Target: a band gap of 2.36 eV for ScTa2GaO8 (Imm2), within 0.01 eV. I vary the pressure and calculate with PBE, using CP2K 2026.2. Only 0, 2.5, 5, 7.5 and 10 GPa can be computed, so I stay with those.

First run, at 0 GPa: 2.33 eV. Since the first run sat at an extreme setting and gave too low a value, only one direction is left to search. The next run used 5 GPa. It gave 2.39 eV. From a straight line through the last two runs: about 2.5 GPa. Next run at 2.5 GPa, the closest I can use. Result: 2.36 eV. This result is within the tolerance, so no further runs are needed.